# Finding the strain along [0001] under uniaxial stress at which Sc3In2N5 (R-3m) has a given band gap

The task is to find the strain along [0001] under uniaxial stress at which Sc3In2N5 (R-3m) has a band gap of 0.689 eV. A deviation of 0.009 eV is allowed. Each run is a calculation with PBEsol, done in VASP 6.6.1. A calculation is possible at -2, -1, 0, +1 and +2 %, but at no other setting.

First, a run at 0 %. This gives 0.596 eV. We are too low, but one run cannot show the way. The next run is at +2 %. It gives 0.503 eV. The last two runs define a straight line. On it, the target lies at roughly -2.0 %. The closest setting we can use is -2 %, which gives 0.687 eV. The target of 0.689 eV is reached within the tolerance. The search ends after three runs.